## A worked search: elastic constant C13 across crystals of space group R-3c that contain oxygen

We have 12 crystals of space group R-3c that contain oxygen and want one whose elastic constant C13 is 51 GPa, give or take 5 GPa. The elastic constant C13 is calculated with UPET at the PET-OMAD-S level, one crystal at a time.

Earlier calculations provide the following values of the mean nearest-neighbour distance for the candidates.

| candidate | mean nearest-neighbour distance (Å) |
|---|---|
| NaNO3 | 1.485 |
| Rh2O3 | 2.021 |
| InBO3 | 1.539 |
| In2O3 | 2.133 |
| GaBO3 | 1.503 |
| MgCO3 | 1.452 |
| AlBO3 | 1.491 |
| Ga2O3 | 1.931 |
| ZnCO3 | 1.453 |
| CdCO3 | 1.492 |
| Ti2O3 | 1.996 |
| ScBO3 | 1.529 |

Among crystals of space group R-3c that contain oxygen, a larger mean nearest-neighbour distance has mostly gone with a higher elastic constant C13 in earlier results, and this helps us decide what to try next. First, Rh2O3: the calculation gives 200 GPa. Too high. Following the rule of thumb, we move to a smaller mean nearest-neighbour distance and try MgCO3 (1.452 Å), which gives 51 GPa. This is within the tolerance, so this crystal is the one we were looking for.